Cd3TeS2 (Cmc2_1): finding the strain along [100] under uniaxial stress that gives a chosen band gap

Which strain along [100] under uniaxial stress brings the band gap of Cd3TeS2 (Cmc2_1) to 1.36 eV, within 0.01 eV? Calculations with r2SCAN, carried out in GPAW 26.7.0, settle this. Only the settings 0, +1.2, +2.4 and +3.6 % can be computed.

We begin at 0 %. The result is 1.42 eV. With the first run at the edge of the range and its value too high, one side of the range is closed. The next run is at +1.2 %. Its value is 1.39 eV. A straight line through the last two runs reaches the target at about +2.4 %. The nearest available setting is +2.4 %, and it gives 1.36 eV. The tolerance is satisfied. The search therefore ends.